We sought the biaxial strain in the (0001) plane at which the in-plane stress of Al2PN (R3m) reaches 2.4 GPa, within 0.5 GPa, using LDA calculations in GPAW 26.7.0. Within this study, runs can be made at -2.4, -1.2, +1.2 and +2.4 % and at no other setting.

Our initial setting of +2.4 % gives 5.2 GPa. At this stage the result was too high. It is known that more stretching needs more tensile stress, so +1.2 % was chosen next, giving 2.6 GPa. Since this result is within the tolerance, no further runs were needed. In total, the search took two runs.